You want to know which of 12 films that contain germanium comes to a surface energy of 1.36 J/m², give or take 0.06 J/m². I work through them one at a time with MACE-MPA-0+D3(BJ) in MACE. Here is the mean nearest-neighbour distance for each candidate, as known from earlier calculations.

```
candidate           crystal structure    film  mean nearest-neighbour distance (Å)
MgGeN2(100)                    Pna2_1   5.5 Å                               1.8483
Si3Ge6SnPb2(10-10)               P31m  12.4 Å                               2.4922
Li2GeO3(100)                   Cmc2_1   4.8 Å                               1.8085
ZnGeN2(11-20)                     R3m   4.8 Å                               1.8385
TiGeO4(010)                      Cmmm   6.4 Å                               1.8537
GeO2(100)                        Pbcn   4.3 Å                               1.7943
TiGe2O6(001)                       C2   5.9 Å                               1.7162
Ge3N4(0001)                    P6_3/m   6.2 Å                               1.7908
MgGeO3(100)                      C2/m  18.5 Å                               1.8200
Al4GeO8(001)                     C2/m  22.7 Å                               1.7971
SiGe2Sn3C6(010)                    Cm  10.2 Å                               1.9701
Cu2GeSe3(010)                      Cc   6.0 Å                               2.3807
```

Earlier results for films that contain germanium show that those with a larger mean nearest-neighbour distance mostly have a lower surface energy, and I use that to guide the choice. For Al4GeO8(001), the first candidate, the surface energy comes out at 1.64 J/m². That is too high, so I take a crystal with a larger mean nearest-neighbour distance next: SiGe2Sn3C6(010), whose mean nearest-neighbour distance is 1.9701 Å. It gives 1.53 J/m². The value is too high. Next is Cu2GeSe3(010), with a larger mean nearest-neighbour distance of 2.3807 Å, and it gives 0.58 J/m². The search stops here. Going by the results and the rule that guides the search, the crystal we want has a mean nearest-neighbour distance from 1.9701 Å to 2.3807 Å. No remaining candidate falls there, and the nearest value I find is 1.53 J/m², for SiGe2Sn3C6(010).